### Density of Sr3SbN (Pm-3m) as a function of biaxial strain in the (111) plane

This search looks for the biaxial strain in the (111) plane at which the density of Sr3SbN (Pm-3m) comes to 4.804 g/cm³, to within 0.009 g/cm³. PBEsol calculations, run in VASP 6.6.1. Only 0, +0.8, +1.6 and +2.4 % are open for calculation.

The starting run, at 0 %, yields 4.868 g/cm³.

Current result: too high. Because stretching a crystal usually lowers its density, +1.6 % is the setting to try next. The run gives 4.751 g/cm³.

The last two runs put the target at about +0.88 % on a straight line. The closest setting, +0.8 %, gives 4.809 g/cm³.

This result is close enough to 4.804 g/cm³, and the search ends.

The table below lists every run from this entry in order of execution.

| strain (%) | density (g/cm³) |
|---|---|
| 0 | 4.868 |
| 1.6 | 4.751 |
| 0.8 | 4.809 |